# Exercise: matching a bulk modulus within a set of crystals of space group I-42m

Using MACE 0.3.16 and MACE-MPA-0, the bulk modulus of 10 crystals of space group I-42m is calculated candidate by candidate until one reaches 65.32 GPa within 1.00 GPa.

Before starting, we collect the mean nearest-neighbour distance of each candidate from earlier calculations in a table.

| candidate | mean nearest-neighbour distance (Å) |
|---|---|
| ZnAu2SnTe4 | 2.740 |
| Zn2AlCuTe4 | 2.643 |
| KLi2PS4 | 2.315 |
| Ca2AlAgTe4 | 2.802 |
| Mg2ZnCdSe4 | 2.551 |
| In2CdGeAs4 | 2.560 |
| Pd4Se3O | 2.280 |
| In4SbP3 | 2.619 |
| Mg2AlCuTe4 | 2.687 |
| TiMnCu2S4 | 2.325 |

For crystals of space group I-42m, a larger mean nearest-neighbour distance mostly goes with a lower bulk modulus, as earlier results show. We use this to choose.

The first candidate is ZnAu2SnTe4, whose bulk modulus comes out as 39.64 GPa. Too low, then. Next is TiMnCu2S4, whose mean nearest-neighbour distance of 2.325 Å is smaller, and it yields 68.73 GPa. To bring the value down, Mg2ZnCdSe4 is calculated (mean nearest-neighbour distance 2.551 Å, larger): 46.08 GPa. In this exercise the search finds no crystal. The results so far, read with the guiding rule, narrow the mean nearest-neighbour distance of the wanted crystal to the range from 2.325 Å to 2.551 Å. No untried candidate has a value in that range. The best result, 68.73 GPa, belongs to TiMnCu2S4.